# Tuning the volume per atom of Ga4AsPN2 (Pm) through the biaxial strain in the (010) plane

For Ga4AsPN2 (Pm), the goal is a volume per atom of 17.10 Å³ within 0.03 Å³, and PET-OMat-S calculations in UPET are used to find the biaxial strain in the (010) plane that achieves it. Only the settings 0, +0.8, +1.6 and +2.4 % were available for the calculations, and any answer must be drawn from them.

At 0 %, the initial run gives 16.73 Å³.
The value so far was too low. Because stretching a crystal usually gives it more volume, the next run used +1.6 %, which gave 17.03 Å³.
The last step went the right way but not far enough, so the next run is at +2.4 %, further on. It gives 17.19 Å³.
The target of 17.10 Å³ falls between the results for +1.6 % and +2.4 %, and since no setting lies between these two, the search stops here without success. Of the pair, +1.6 % comes closest, at 17.03 Å³. A linear estimate between the two gives about +1.95 %.